Strain along [010] under uniaxial stress and the volume per atom of KScCd2F8 (Cm)

This section determines the strain along [010] under uniaxial stress at which KScCd2F8 (Cm) has a volume per atom of 18.942 Å³, within 0.007 Å³, using MACE-MPA-0 in MACE. Only the following settings are available for the runs: -1.5, -0.75, 0, +0.75 and +1.5 %.

The search begins at 0 %, which gives 18.997 Å³. It is known that stretching a crystal usually gives it more volume. As the current value is too high, the next setting is -1.5 %, and it gives 18.946 Å³. With this, the search is complete after two runs.